The question here is which strain along [100] under uniaxial stress sets the mean nearest-neighbour distance of MgCu2SiSe4 (Pmn2_1) to 2.3537 Å, within 0.0004 Å, and we answer it with r2SCAN calculations in VASP. Only the settings -4.5, -3, -1.5 and 0 % are open to calculation.

At 0 %, the first run yields 2.3563 Å. The value so far is too high. Since stretching a crystal usually moves its atoms apart, the next run moves to -3 %, which gives 2.3507 Å. A linear estimate from the last two runs places the target near -1.4 %. We run at -1.5 %, the closest setting available, and obtain 2.3535 Å. This is close enough to the target of 2.3537 Å, which ends the search after three runs.